We wish to identify which of 13 crystals that contain indium comes within 0.070 eV of a band gap of 1.350 eV. Each candidate is calculated separately in GPAW with PBE. The crystal structures used here had previously been relaxed with PBEsol.

The table below gives the mean atomic mass of each candidate, which is known in advance.

```
candidate,mean atomic mass (u)
AlIn2As3 (I-4m2),80
GaIn3N4 (Amm2),59
YAl2InO6 (Cm),35
Al2In4As3P3 (Pmm2),69
Ga3In3Sb2P4 (P3m1),77
GaInSe3 (R32),84
Al3InAsP3 (R3m),45
Ga2InCu3Se3S3 (P31m),65
Cs2LiInCl6 (P4/mmm),60
InFe4AgO8 (F-43m),41
VInO4 (I4_1/a),38
AlGaIn2S6 (Cm),52
InTlS2 (P6_3/mmc),96
```

It helps to know a trend seen in earlier results for crystals that contain indium: a higher mean atomic mass usually comes with a smaller band gap. We rely on this trend when picking candidates.

The first candidate is GaIn3N4, with a calculated band gap of 0.000 eV. This is too low, so we next choose a crystal with a lower mean atomic mass: YAl2InO6, whose mean atomic mass is 35 u. It gives 3.096 eV. If we draw a straight line through the last two results, we expect the target near a mean atomic mass of 49 u. The closest remaining crystal is AlGaIn2S6 (52 u), which yields 1.096 eV. Assuming a straight line through the two most recent points, the target should correspond to a mean atomic mass of about 50 u. We therefore calculate Al3InAsP3, whose mean atomic mass of 45 u is closest, and obtain 1.333 eV. We have found a suitable crystal: Al3InAsP3, with 1.333 eV. This took four runs altogether.